This search looks for the pressure that brings the density of Al2SbAs (P4/mmm) to 5.22 g/cm³ (tolerance 0.01 g/cm³). Calculations use LDA in CP2K. The available settings are limited to 0, 1, 2 and 4 GPa, and the answer must be sought among these.

Starting point 0 GPa, result 5.12 g/cm³. The value so far is too low. Since pressure raises the density, the next run uses 2 GPa, which gives 5.24 g/cm³. The target lies between the results at 0 GPa and 2 GPa, so next we tried 1 GPa, in between. It gives 5.18 g/cm³. Between 1 GPa and 2 GPa, which sit next to each other among the available settings, the result passes through 5.22 g/cm³, but neither run lands within the tolerance. We keep 2 GPa as the closest, at 5.24 g/cm³. Drawing a straight line between the two gives about 1.7 GPa for the target.